Screening of crystals of space group Fmm2 that contain boron for a target formation energy

To identify which of 12 crystals of space group Fmm2 that contain boron reaches a formation energy of -0.251 eV/atom within 0.010 eV/atom, the formation energy is calculated candidate by candidate with MACE-MPA-0 as implemented in MACE 0.3.16. Values of the mean nearest-neighbour distance are available from earlier calculations for all candidates and are collected in the table below.

| candidate | mean nearest-neighbour distance (Å) |
|---|---|
| CoPd3B2 | 2.28 |
| Fe3NiB2 | 2.15 |
| Al2B2SbP3 | 2.15 |
| CoNi2PtB2 | 2.17 |
| Fe2CoPtB2 | 2.18 |
| Fe2CoNiB2 | 2.14 |
| MnFe2CoB2 | 2.12 |
| MnCoNi2B2 | 2.13 |
| CoNi3B2 | 2.12 |
| Fe3CoB2 | 2.14 |
| Mn3CoB2 | 2.12 |
| Al2B2Sb3P | 2.23 |

Earlier results for crystals of space group Fmm2 that contain boron show that those with a larger mean nearest-neighbour distance mostly have a higher formation energy. This trend was used to guide the choice of candidates.

A value of -0.200 eV/atom is found for the first candidate, CoNi2PtB2.

The result lies above the target. Accordingly, Al2B2SbP3, whose mean nearest-neighbour distance of 2.15 Å is smaller, is calculated next and gives -0.118 eV/atom.

The result for Al2B2SbP3 moved away from the target, contrary to the rule of thumb, so the mean nearest-neighbour distance alone does not decide the outcome. The search is nevertheless continued. To lower the result, a crystal with a smaller mean nearest-neighbour distance is selected: CoNi3B2 (2.12 Å). Its calculation yields -0.269 eV/atom.

To raise the result, a crystal with a larger mean nearest-neighbour distance is selected: Fe2CoNiB2 (2.14 Å). Its calculation yields -0.254 eV/atom.

This crystal meets the target within the tolerance and is thus the one being looked for.